Finding the right refractive index among crystals that contain barium

The aim here is to find, among 13 crystals that contain barium, one with a refractive index of 2.475 to within 0.030. Each candidate is calculated in turn using PBEsol in VASP. For reference, the following table lists the minimum direct gap of each candidate, taken from earlier calculations.

| candidate | minimum direct gap (eV) |
|---|---|
| BaO (NiAs type) | 2.441 |
| KBaHfNbO6 (F-43m) | 2.406 |
| BaMg2P2 (P-3m1) | 1.705 |
| BaSrO2 (P4/mmm) | 2.050 |
| BaCuSeF (P4/nmm) | 1.345 |
| Ba2ZrO4 (I4/mmm) | 3.168 |
| Ba2ZrSnO6 (Fm-3m) | 4.180 |
| Ba2YTaO6 (Fm-3m) | 3.370 |
| BaF2 (P-62m) | 6.350 |
| BaTiO3 (P4mm) | 2.166 |
| Ba3SeS2 (P-3m1) | 2.053 |
| BaSrO4 (Cmmm) | 2.419 |
| Ba2LaTaO6 (C2/m) | 3.762 |

Among crystals that contain barium, earlier results indicate that the minimum direct gap and the refractive index tend to move in opposite directions. This is used to guide the choice.

We begin with Ba2YTaO6, whose refractive index comes out as 2.166. Since the result is below the target, the next candidate should have a smaller minimum direct gap. We pick Ba3SeS2 (2.053 eV), which gives 2.276. With the result below the target, we try BaCuSeF, whose minimum direct gap of 1.345 eV is smaller. Its result is 2.504. That settles it: this is the crystal the search set out to find.